We seek, among 12 crystals of space group P4/nmm that contain fluorine, a crystal whose density is 2.6 g/cm³ to within 0.3 g/cm³. Each candidate is calculated in turn using PBE in VASP.

Known values of the mean atomic mass for the candidates are as follows.

\begin{tabular}{lr}
\hline
candidate & mean atomic mass (u) \\
\hline
Y2F3 & 47 \\
ZrF & 55 \\
BaZnSbF & 86 \\
CaGaF3 & 33 \\
AuCF & 76 \\
BeHF & 10 \\
DyMgF & 69 \\
TiClF & 34 \\
ScF & 32 \\
GdIrF & 123 \\
CaClF & 32 \\
ZrBF & 40 \\
\hline
\end{tabular}

For crystals of space group P4/nmm that contain fluorine, earlier results indicate that the density is mostly higher where the mean atomic mass is higher. The choice of candidates follows this trend.

We begin with DyMgF and obtain 5.7 g/cm³. The result exceeds the target. We therefore choose TiClF, whose mean atomic mass is lower (34 u), and obtain 2.6 g/cm³. The condition is satisfied, and the search is complete after two runs.